The task: find the share of Zn replaced by Mg at which Zn (hcp) has a mean nearest-neighbour distance of 2.7186 Å, give or take 0.0300 Å. Each trial is an r2SCAN calculation run in GPAW 26.7.0. Keep in mind that results can be obtained for 0, 25, 50, 87.5 and 100 % only, so those are the settings we can check.

As a starting point we take 0 %, which gives 2.6204 Å.

We began at one end of the range and got a value below the target. The search can only continue in one direction now. Trying 25 % gives 2.7148 Å.

The result falls within the tolerance, so the search is finished after two runs.